Matching of a target ionisation energy within a set of films with (111) faces

Which of 13 films with (111) faces has an ionisation energy of 6.97 eV, to within 0.10 eV, is determined by calculating one candidate after another with PBE in Quantum ESPRESSO 7.5.

Values of band gap from earlier calculations are given below for all candidates.

| candidate | crystal structure | film | band gap (eV) |
|---|---|---|---|
| Mg2Sn(111) | antifluorite | 15.7 Å | 0.15 |
| MgTe2(111) | Pa-3 | 12.3 Å | 0.72 |
| Rb2TiCl6(111) | Fm-3m | 17.7 Å | 2.22 |
| Si4F(111) | – | 13 Å, H-capped, F at the surface | 0.85 |
| Li2Te(111) | antifluorite | 11.3 Å | 2.82 |
| Cs2PbCl6(111) | Fm-3m | 12.5 Å | 1.53 |
| Ag2O(111) | Pn-3m | 5.6 Å | 0.69 |
| Cd3Cl2F4(111) | – | 10 Å, Cl at the surface | 2.83 |
| Cu2O(111) | Pn-3m | 10.0 Å | 0.51 |
| BaCl2(111) | fluorite | 4.3 Å | 5.02 |
| SrF2(111) | fluorite | 16.9 Å | 6.38 |
| CaF2(111) | fluorite | 9.6 Å | 6.59 |
| Cd3Br2F4(111) | – | 10 Å, Br at the surface | 2.02 |

In earlier results for films with (111) faces, the band gap and the ionisation energy mostly increase together. This relation, limited to films with (111) faces, served as a guide in the search.

For MgTe2(111), the first candidate, the ionisation energy is calculated to be 5.57 eV. As the value falls short of the target, a candidate with a larger band gap is chosen, namely Cd3Cl2F4(111) (2.83 eV), which yields 8.16 eV. From a linear estimate, a band gap of about 1.86 eV is expected to give the target. The calculation is therefore performed for Cd3Br2F4(111) (2.02 eV), the closest remaining candidate, giving 7.12 eV. This result is too high, so a crystal with a smaller band gap is taken next: Cs2PbCl6(111), with a band gap of 1.53 eV. It gives 6.97 eV. This crystal is thus the one sought, and no further candidates were calculated. In total, four runs were made.